We seek the pressure that brings the lattice parameter c of BaSrNb2O6 (P4/mmm) to 7.8546 Å, within 0.0100 Å, using PBEsol calculations in Quantum ESPRESSO. Runs can be made only at 0, 5, 10 and 20 GPa.

At 10 GPa, the first run gives 7.9577 Å. The value is too high. Given that pressure usually shortens the lattice parameters, the appropriate next setting is 20 GPa. The run with 20 GPa gives 7.8520 Å.

The result lies within the tolerance around the target 7.8546 Å. The search stops after two runs. Interpolating between the runs gives about 19.75 GPa for exactly 7.8546 Å.